Minimum direct gap across crystals that contain phosphorus: searching for a target value

To find which of 13 crystals that contain phosphorus has a minimum direct gap of 1.69 eV within 0.20 eV, I calculated the minimum direct gap for one candidate at a time with PBE+D3(BJ) in VASP 6.6.1. The crystal structures were relaxed beforehand with PBE, not with the method used for these values. The mean atomic mass of each candidate, known in advance, is listed here.

```
candidate	structure	mean atomic mass (u)
RbPH2O4	P2_1/m	22.81
B5P3N2	Imm2	17.50
Mg3P2	Ia-3	26.97
Ga3As2P	P3m1	65.00
Al2InP3	Cmc2_1	43.62
RbPH2O4	P2_1/c	22.81
GaP	wurtzite	50.35
RbPH2O4	Fdd2	22.81
Al4InAs2P3	Cm	46.55
RbPH2O4	I-42d	22.81
Zn3P2	Ia-3	51.62
Al3PN2	Cmc2_1	23.32
GaIn2BP4	Pm	54.26
```

Looking at earlier results for crystals that contain phosphorus, the ones with a higher mean atomic mass mostly show a smaller minimum direct gap, so the mean atomic mass serves as a guide in the choice. For RbPH2O4 (P2_1/c), the first one tried, the minimum direct gap is 5.16 eV. That is too high, so the next candidate should have a higher mean atomic mass: GaP, with 50.35 u. It gives 1.28 eV. The linear estimate through the last two runs is a mean atomic mass near 47.44 u. The best match left is Al4InAs2P3, with 46.55 u, giving 1.44 eV. Drawing a straight line through the last two points, the target sits near a mean atomic mass of 40.61 u. The closest remaining crystal is Al2InP3, at 43.62 u, which gives 1.88 eV. So this crystal is the one, found after four runs.